# The volume per atom of ScGaN2 (P4/mmm) as a function of biaxial strain in the (100) plane: work so far

We want to find the biaxial strain in the (100) plane at which the volume per atom of ScGaN2 (P4/mmm) comes to 10.55 Å³, to within 0.02 Å³, using PET-OMAD-S calculations in UPET. The available settings are -0.5, 0, +0.5 and +1 %, and any answer must come from this list.

Our first calculation was done at 0 %. It gives 10.44 Å³. Our current value was too low. Physics helps here: stretching a crystal usually gives it more volume. That fixes the side of the next setting, +1 %, and the run there gave 10.60 Å³.

The last two runs define a straight line that crosses the target at about +0.69 %. At +0.5 %, the closest setting we can use, the result is 10.52 Å³. We stopped here with no setting inside the tolerance. The results for +0.5 % and +1 %, two neighbouring settings, lie on either side of 10.55 Å³. The closest is +0.5 % with 10.52 Å³, and a straight line between the two points reaches the target near +0.69 %.